# Determination of the biaxial strain in the (100) plane at which Zn2CdHgS4 (Cm) attains a prescribed density

The following question is considered: at which biaxial strain in the (100) plane is a density of 5.40 g/cm³ obtained for Zn2CdHgS4 (Cm), within 0.01 g/cm³? It is answered by calculations with Stillinger-Weber in LAMMPS. The settings open to calculation are restricted to -3, -2, -1 and 0 %.

A first calculation is made at 0 %, giving 5.34 g/cm³.

The value obtained so far is too low. Since stretching a crystal usually lowers its density, the next run is made at -2 %, which gives 5.46 g/cm³.

A straight line through the last two runs reaches the target at about -1.0 %. The nearest available setting is -1 %, which gives 5.40 g/cm³.

Since this falls within the tolerance, the search is complete, three runs having been made.

All runs described in the preceding paragraphs are collected in the following table, in the order in which they were performed.

```
strain (%)	density (g/cm³)
0	5.34
-2	5.46
-1	5.40
```